## Search for a wanted substitution energy among silicon-doped crystals

The goal is a substitution energy of 1.04 eV, within 0.20 eV, and the candidates are 15 silicon-doped crystals. Calculations with r2SCAN in VASP are done for one candidate at a time. Previous calculations provide the change in volume per atom for all candidates, summarised here.

| candidate | crystal structure | defect | change in volume (%) |
|---|---|---|---|
| In3AsP2 | P-3m1 | Si-doped, cell of 24 atoms | 0.61 |
| AlF3 | R-3c | Si-doped, cell of 32 atoms | 1.57 |
| HfNbC2 | P-6m2 | Si-doped, cell of 36 atoms | 2.90 |
| Zr2Ir | I4/mcm | Si-doped, cell of 24 atoms | -1.28 |
| AlIn2AsP2 | P3m1 | Si-doped, cell of 24 atoms | -0.45 |
| GaIn2Te2Se | P3m1 | Si-doped, cell of 24 atoms | 0.68 |
| Ga3PN2 | P3m1 | Si-doped, cell of 36 atoms | 0.07 |
| AlIn2SbAs2 | P3m1 | Si-doped, cell of 24 atoms | 0.25 |
| Zr2HfCN2 | P-3m1 | Si-doped, cell of 24 atoms | 4.16 |
| B2PN | R3m | Si-doped, cell of 28 atoms | 0.04 |
| TiAl6Mo | P4/mmm | Si-doped, cell of 32 atoms | -0.61 |
| ScAl2 | cubic Laves | Si-doped, cell of 24 atoms | -1.11 |
| Al2CdS4 | I-4 | Si-doped, cell of 35 atoms | 0.62 |
| Al3CoCuIr | P4mm | Si-doped, cell of 24 atoms | -0.58 |
| B3PN2 | P3m1 | Si-doped, cell of 24 atoms | -0.28 |

For silicon-doped crystals, earlier results indicate that the substitution energy is mostly higher where the change in volume per atom is larger. The choice of candidates follows this trend.

A first calculation for Si-doped In3AsP2 gives a substitution energy of 1.28 eV.

This is too high, so the next candidate has a smaller change in volume per atom: Si-doped AlIn2SbAs2, whose change in volume per atom is 0.25 %. It gives 1.86 eV.

With Si-doped AlIn2SbAs2, the value moved away from the target despite the rule of thumb, so the change in volume per atom is not the whole story. The search carries on from here. Since the value is too high, the next choice is Si-doped AlIn2AsP2, with a smaller change in volume per atom of -0.45 %. The result is 1.67 eV.

The result is above the target. We therefore move to a crystal with a smaller change in volume per atom, namely Si-doped ScAl2 (-1.11 %), which gives -0.01 eV.

From the last two results, a straight line reaches the target at a change in volume per atom of roughly -0.70 %. The remaining candidate closest to this is Si-doped TiAl6Mo, at -0.61 %, and it gives 0.10 eV.

This is too low, so the next candidate has a larger change in volume per atom: Si-doped Al3CoCuIr, whose change in volume per atom is -0.58 %. It gives 1.05 eV.

With this result, the search for a crystal near 1.04 eV is complete.